# How the mean nearest-neighbour distance of Zn3Pb2P2O2 (I4/mmm) responds to strain along [100] under uniaxial stress

We seek the strain along [100] under uniaxial stress for which the mean nearest-neighbour distance of Zn3Pb2P2O2 (I4/mmm) equals 2.333 Å within 0.002 Å. The calculations are done with PBE+D3(BJ) using GPAW 26.7.0. The set of possible settings was limited to -3.6, -2.4, -1.2 and 0 %.

We begin at 0 %. The result is 2.361 Å. The value obtained so far is too high. Since stretching a crystal usually moves its atoms apart, the search moves to -1.2 %. This run gives 2.346 Å. Fitting a straight line to the last two runs points to about -2.2 %. We take -2.4 % as the nearest option. The result is 2.332 Å. The tolerance is met, and the search stops after three runs.